Here we search for the biaxial strain in the (0001) plane that gives BaTiO3 (R3m) a strain normal to the plane of 0.216 %, within 0.040 %. Each run is a calculation with PBE in Quantum ESPRESSO. The available settings are -1.6, -0.8, +0.8 and +1.6 %, and runs can only be done at these values.

We start at +0.8 % and get -0.189 %. The current result is too low. We can use what we know, namely that a crystal that is stretched in a plane usually gets thinner across it, to pick -0.8 % as the next setting. It gives 0.224 %. Good, that lies within the tolerance of the target value. The search ends here. For exactly 0.216 %, interpolation between the runs gives a setting of about -0.769 %.